# How the pressure sets the lattice parameter b of Si5Ge3Sn4 (Cm)

We want to find the pressure at which the lattice parameter b of Si5Ge3Sn4 (Cm) reaches 4.1018 Å, within 0.0050 Å. To answer this, we run PET-MAD-S 1.6 calculations in UPET. The settings open to us are limited to 0, 2, 4, 6 and 8 GPa, so only these can be considered.

Our starting point is 0 GPa. There the result is 4.1358 Å.

We know that pressure usually shortens the lattice parameters. With the current value too high, this points to 2 GPa as the next setting, and the run there gives 4.1023 Å.

This is within the tolerance, so the search ends here.